For MgO (rock salt), the biaxial strain in the (001) plane was sought at which the mean nearest-neighbour distance equalled 2.110 Å to within 0.002 Å. The mean nearest-neighbour distance was calculated with SevenNet-0 using SevenNet 0.13.0. Runs were possible only at the following settings: 0, +0.8, +1.6 and +2.4 %.

The first run, at +1.6 %, gave 2.103 Å.

The result fell short of the target. With only one run, the direction of change was not yet known, so a further run was made at +0.8 %, which gave 2.115 Å.

The search therefore found no suitable setting. Of the two neighbouring settings +0.8 % and +1.6 %, whose results lay on either side of the target of 2.110 Å, +0.8 % was closer, with 2.115 Å. Linear interpolation gave an estimate of about +1.13 %.